# Searching films with (001) faces that contain molybdenum for a target surface energy

The target is a surface energy of 3.4 J/m², within 0.1 J/m². There are 14 films with (001) faces that contain molybdenum to choose from. Candidates are calculated one by one, using PET-MAD-S 1.6 in UPET. The mean nearest-neighbour distance of every candidate is known from earlier calculations. Here they are.

| candidate | crystal structure | film | mean nearest-neighbour distance (Å) |
|---|---|---|---|
| IrMo(001) | Pmma | 9.7 Å | 2.672 |
| MoGe2(001) | Pnma | 8.5 Å | 2.573 |
| WMo2Si6(001) | C222 | 19.7 Å | 2.527 |
| Ta2Mo5(001) | I4/mmm | 11.1 Å | 2.700 |
| MoSi2(001) | I4/mmm | 7.8 Å | 2.517 |
| Co2MoB4(001) | Immm | 12.4 Å | 1.920 |
| Mo2C(001) | Pbcn | 7.8 Å | 2.071 |
| WMo(001) | Pmmm | 4.4 Å | 2.586 |
| TiMo2Si6(001) | C222 | 6.5 Å | 2.505 |
| MoAs(001) | Pnma | 9.7 Å | 2.481 |
| In2MoO6(001) | P4_2/mnm | 4.8 Å | 1.955 |
| HfMoSi(001) | Pnma | 16.3 Å | 2.573 |
| Mo(001) | bcc | 4.7 Å | 2.641 |
| WMo2(001) | Fmmm | 13.3 Å | 2.678 |

For films with (001) faces that contain molybdenum, earlier results link two properties. When the mean nearest-neighbour distance is larger, the surface energy is mostly higher. The search follows this trend. The first candidate is Ta2Mo5(001). Its surface energy comes out at 3.6 J/m². That is too high. So the next crystal should have a smaller mean nearest-neighbour distance. The choice is WMo(001), with a mean nearest-neighbour distance of 2.586 Å. It gives 3.1 J/m². Use a straight line through the two latest results. It suggests a mean nearest-neighbour distance of about 2.654 Å. The nearest candidate left is Mo(001), at 2.641 Å. It gives 3.4 J/m². This crystal meets the target of 3.4 J/m². The search is complete.